This search looks for the pressure that brings the mean nearest-neighbour distance of YFeNi4Se8 (F-43m) to 2.435 Å within 0.003 Å, using GPAW with PBE. The settings available for a run are 0, 1.5, 3, 4.5 and 6 GPa, and nothing in between.

The first run, at 0 GPa, gives 2.471 Å.

The result so far is too high. Since pressure usually brings the atoms closer together, the next run moves to 3 GPa, which gives 2.437 Å.

Since the value is within the tolerance, the workflow stops at this point.